Using r2SCAN+rVV10 in VASP, we calculate the density of 9 crystals that contain selenium one by one until one reaches 4.70 g/cm³, within 0.20 g/cm³.

The following table gives the known mean atomic mass of every candidate.

```
candidate,structure,mean atomic mass (u)
NbBSe4,F-43m,69.93
WSe2,P-6m2,113.93
CdSe,zinc blende,95.69
WSe2,CdI2 type,113.93
PtSe,zinc blende,137.03
PbSe,zinc blende,143.09
SnSe2,P6_3/mmc,92.22
ZrSeS,P3m1,67.42
GeSe,Pnma,75.80
```

Earlier data on crystals that contain selenium show a tendency that helps here. Those with a higher mean atomic mass mostly also have a higher density, and the next candidate is chosen accordingly.

The first calculation, for SnSe2, gives a density of 6.19 g/cm³. Because this is too high, we try NbBSe4, which has a lower mean atomic mass (69.93 u), and obtain 6.06 g/cm³. Since the result lies above the target, we turn to a crystal with a lower mean atomic mass. This is ZrSeS, at 67.42 u, and it gives 4.61 g/cm³. This crystal meets the target of 4.70 g/cm³, and the search stops after three runs.